Here the task is to pick, out of 12 crystals of space group I4/mmm, one whose density of states near the Fermi level is 0.47 states/eV per atom, within 0.02 states/eV per atom. Each candidate is run separately with AM05 in SIESTA. All calculations start from structures already relaxed with r2SCAN.

Each candidate's mean atomic mass is already available and listed here.

```
candidate  mean atomic mass (u)
BaZn2P2                   66.01
Sr2VO4                    41.45
W3Si4                     94.84
Ti2Pd                     67.38
CaPd2As2                  80.55
TlCu2Se2                  97.88
Zn2SnO3                   49.58
TiGa5Cu2                  65.45
TlAg2Se2                 115.61
TlNi2Se2                  95.94
Al3Cu4                    47.88
W3As4                    121.60
```

To pick the next candidate, it helps that earlier results for crystals of space group I4/mmm show the density of states near the Fermi level mostly rising with the mean atomic mass: a higher mean atomic mass tends to mean a higher density of states near the Fermi level. A first run on W3As4 yields 0.55 states/eV per atom. To bring the value down, TlAg2Se2 is next, as its mean atomic mass is lower (115.61 u). The result is 0.69 states/eV per atom. That moved away from the target for TlAg2Se2, so the rule based on mean atomic mass clearly has limits. Since the result is above the target, I picked W3Si4, with a lower mean atomic mass of 94.84 u, and got 0.17 states/eV per atom. The last two results, joined by a straight line, reach the target at a mean atomic mass of about 106.82 u. So next is TlCu2Se2, with 97.88 u, giving 0.46 states/eV per atom. This crystal matches 0.47 states/eV per atom within tolerance, which ends the search.